The task here is to find the biaxial strain in the (001) plane at which CdO (rock salt) has a volume per atom of 12.889 Å³, allowing 0.020 Å³ either way. The calculations use HISS in the unnamed plane-wave code. The settings at which I am able to carry out runs are -1.6, -0.8, 0, +0.8 and +1.6 %.

The first run, at 0 %, gives 12.807 Å³.

My result is too low at this point. Since stretching a crystal usually gives it more volume, the next setting should be +0.8 %. It gives 12.902 Å³.

This is within the tolerance, so the search ends here.

Interpolating between the runs, I would reach exactly 12.889 Å³ at about +0.691 %.